### Searching crystals that contain zinc for a wanted volume per atom

We search 12 crystals that contain zinc for a volume per atom of 24.43 Å³, within 0.60 Å³, and calculate the volume per atom for one candidate at a time with MACE-MPA-0+D3(BJ) in MACE.

Each candidate comes with a known mean atomic mass, listed in the table below.

```
candidate    structure  mean atomic mass (u)
ZnAl2S4            R3m                 35.37
MgZnO2          P4/mmm                 30.42
Mg2ZnCdSe4        C2/m                 67.79
ScZnInO4           R3m                 41.31
SrZn2O3           Immm                 44.40
Zn2TeS           P-4m2                 72.60
Zn3HgSe4            Pm                 89.08
V2Zn2O7           C2/m                 31.33
Mg3ZnO4            R3m                 25.29
Zn4Se3S             Cm                 66.31
Mg3ZnSi4As8         P1                 53.13
Mg2Zn5O7           R3m                 34.82
```

Among crystals that contain zinc, a higher mean atomic mass mostly goes with a larger volume per atom, according to earlier results. This guides which candidate I pick next.

1. For the first candidate, Mg2ZnCdSe4, we obtain 20.28 Å³.
2. The value falls short of the target. We therefore try Zn3HgSe4, which has a higher mean atomic mass of 89.08 u, and obtain 24.39 Å³.

The result falls within the tolerance, so this is the crystal the search is after.